### How the pressure controls the minimum direct gap of Mg2ZnCdO4 (R-3m)

We seek the pressure at which Mg2ZnCdO4 (R-3m) has a minimum direct gap of 2.124 eV. A deviation of 0.020 eV is accepted. The minimum direct gap is calculated with PBEsol+D3(BJ), using Quantum ESPRESSO 7.5. The geometries were not relaxed with the same method. They had been relaxed with r2SCAN in advance. The choice of setting is limited. A run can be made at 0, 5, 10 and 15 GPa only.

The first run, at 0 GPa, gives 1.776 eV. The value from the first run is too low. That run used the outermost setting, so nothing lies further in that direction. We therefore turn to 10 GPa, and obtain 2.017 eV. A straight line through the last two runs reaches the target at about 14.4 GPa. The nearest available setting is 15 GPa. It gives 2.123 eV. This is within the tolerance. No further run is needed.

All runs are collected in the following table. They appear in the order of calculation.

| pressure (GPa) | minimum direct gap (eV) |
|---|---|
| 0 | 1.776 |
| 10 | 2.017 |
| 15 | 2.123 |